The ionisation energy of films with (11-20) faces that contain fluorine and the choice of a crystal

We now seek, among 15 films with (11-20) faces that contain fluorine, a crystal with an ionisation energy of 7.240 eV, allowing 0.200 eV. The ionisation energy is obtained with PBE in VASP 6.6.1 for one candidate after another. We begin from the band gap of the candidates, available from earlier calculations and listed below.

| candidate | crystal structure | film | band gap (eV) |
|---|---|---|---|
| NaYF4(11-20) | R-3m | 3.9 Å | 6.58 |
| SrPbF4(11-20) | R-3m | 8.4 Å | 4.92 |
| NaBiF4(11-20) | R-3m | 6.2 Å | 3.79 |
| CaClF(11-20) | P6_3/mmc | 3.9 Å | 5.43 |
| LuYSe2F2(11-20) | R-3m | 6.1 Å | 1.94 |
| BaSrF4(11-20) | R-3m | 8.6 Å | 5.47 |
| CsNaF2(11-20) | R-3m | 5.7 Å | 4.01 |
| Rb2SnF6(11-20) | P-3m1 | 9.3 Å | 4.88 |
| KYF4(11-20) | R-3m | 8.1 Å | 6.39 |
| CsLaNF(11-20) | R3m | 3.9 Å | 0.95 |
| NaInF4(11-20) | R-3m | 3.9 Å | 4.78 |
| KCaCO3F(11-20) | P-6m2 | 10.3 Å | 3.96 |
| Ca2ClF3(11-20) | R3m | 7.8 Å | 5.12 |
| BaGeF6(11-20) | R-3m | 7.5 Å | 5.74 |
| RbAsF6(11-20) | R-3 | 3.9 Å | 5.35 |

Earlier results for films with (11-20) faces that contain fluorine show that those with a larger band gap mostly have a higher ionisation energy. This guides the choice of the next candidate.

The first candidate is BaGeF6(11-20), whose ionisation energy comes out as 9.097 eV. This is too high, so the next candidate should have a smaller band gap: CsNaF2(11-20), with a band gap of 4.01 eV. It gives 5.071 eV. A straight line through the last two points meets the target at a band gap of about 4.94 eV. The nearest candidate left, SrPbF4(11-20) with 4.92 eV, gives 6.355 eV. The two latest results, taken on a straight line, point to a band gap of roughly 5.55 eV. We choose BaSrF4(11-20), whose band gap of 5.47 eV is the nearest remaining, and obtain 6.421 eV. After four runs, the search stops here with nothing found. Read together with the rule that guided the choice of candidates, the results place the band gap of the wanted crystal between 5.47 eV and 5.74 eV. No candidate that remains untried has a band gap in that interval, and the nearest value obtained was 6.421 eV, for BaSrF4(11-20).